At which pressure does the minimum direct gap of Sr2TiSnO6 (P4/mmm) reach 3.635 eV, within 0.010 eV? Calculations with LAK in VASP answer this. Only a discrete set of settings can be examined here, namely 0, 2, 4 and 8 GPa.

Starting at 0 GPa, we find 3.425 eV. A value that is too low at the very edge of the range leaves only one side to search. Of the settings on that side, 4 GPa comes next. It gives 3.534 eV. The last two runs, joined by a straight line, point to roughly 7.7 GPa. At 8 GPa, the nearest available setting, the result is 3.634 eV. The target of 3.635 eV is thus met within the tolerance, and the search ends.